**NbW3SeS7 (P3m1): volume per atom against biaxial strain in the (0001) plane**

Aim: find the biaxial strain in the (0001) plane at which NbW3SeS7 (P3m1) has a volume per atom of 18.752 Å³ (tolerance 0.050 Å³). Method: r2SCAN+D3(BJ), run in GPAW. Calculations are limited to the settings -1.5, -0.75, 0, +0.75 and +1.5 %.

The first calculation, at +1.5 %, comes out at 18.991 Å³.

As the value is too high and stretching a crystal usually gives it more volume, the search moves to 0 %. This gives 18.518 Å³.

From a linear estimate the target lies at about +0.74 %. The run at +0.75 %, as near as is available, gives 18.755 Å³.

This is close enough to 18.752 Å³, so the search ends here, after three runs.

The table below gives every run, in the order carried out.

```
strain (%),volume per atom (Å³)
1.5,18.991
0,18.518
0.75,18.755
```